Find, with PBE in VASP, the biaxial strain in the (100) plane that gives Ni3Pt5 (Cmm2) a mean nearest-neighbour distance of 2.6634 Å within 0.0030 Å. The search is restricted to the settings -1, 0, +1 and +2 %.

First, at 0 %, the result is 2.6266 Å.

Value too low. Since stretching a crystal usually moves its atoms apart, next: +2 %, giving 2.6624 Å.

The result is close enough to 2.6634 Å, so the search is complete after two runs.